**The formation energy of crystals that contain germanium: finding a suitable crystal**

Among 10 crystals that contain germanium, we seek one whose formation energy is -2.70 eV/atom, to within 0.08 eV/atom. Each candidate is calculated in turn with PBEsol, using VASP 6.6.1. Earlier work has established the volume per atom of all candidates. The values are as follows.

```
candidate             volume per atom (Å³)
Zr3Cu4Ge2 (P-62m)                     15.5
Ni2Ge (P-62m)                         11.6
Ti2SiGeO8 (C2/m)                       9.5
ZrHfCo4Ge4 (Cmmm)                     14.1
Ge3Sn3TeSe3S2 (Amm2)                  24.1
NiRuGe (P6_3/mmc)                     12.7
CdGeP2 (P-4m2)                        22.2
GePbP2 (I-42d)                        22.9
ZrGe2SnO6 (Amm2)                      13.5
Si2Ge3C (P3m1)                        18.1
```

Among crystals that contain germanium, a larger volume per atom has mostly gone together with a higher formation energy in earlier results. We use this tendency to choose among the candidates.

The first calculation, for NiRuGe, yields a formation energy of -0.12 eV/atom. Since the value is too high, the next candidate should have a smaller volume per atom. We choose Ti2SiGeO8 (9.5 Å³), which gives -2.70 eV/atom. This crystal is therefore the one sought, and the search ends here.